We want to know at which strain along [100] under uniaxial stress the uniaxial stress of TaNb2VO8 (P2/m) reaches 2.725 GPa, within 0.300 GPa. We answer this with PBE calculations in VASP 6.6.1. Runs are available at -2, -1, +1 and +2 % and at no other settings.

A first calculation at +1 % returns 1.415 GPa. The value obtained so far is too low. Since more stretching needs more tensile stress, the next run uses +2 %, which gives 2.816 GPa. That is within the tolerance, and the search stops here, after two runs in total. An interpolation between the runs suggests that the value would be exactly 2.725 GPa at about +1.94 %.